**Screening crystals of three elements for a target volume per atom**

The question here is which of 12 crystals of three elements has a volume per atom of 33.314 Å³, to within 0.900 Å³. I calculated the volume per atom of the candidates one after another with PET-MAD-S 1.6+D3(BJ), using UPET.

The following table lists the mean atomic mass, already known for every candidate.

```
candidate,mean atomic mass (u)
NbAlO4 (C2/m),30.6
Sc3GaN4 (Cmmm),32.6
Ga2HgS4 (Ama2),66.9
Si3Ge3N8 (R3),29.6
MgZnI4 (P2/m),99.5
Y2TeSe2 (I-4m2),92.7
CuAgF4 (P2_1/c),41.2
SrSiAs2 (I-42d),66.4
LuYO3 (R3c),62.4
YInN2 (Cm),57.9
Si3Ge3N8 (C2),29.6
ZrTiO4 (P2_1),33.8
```

Among crystals of three elements, a higher mean atomic mass has in earlier calculations mostly gone together with a larger volume per atom, and I relied on this to choose the next candidate.

The first candidate was Sc3GaN4, for which I obtained a volume per atom of 10.758 Å³. That is too low. Moving to a higher mean atomic mass, I calculated Y2TeSe2, whose mean atomic mass is 92.7 u, and found 33.593 Å³. This matches the target of 33.314 Å³ within the tolerance, so the search ended here after two runs.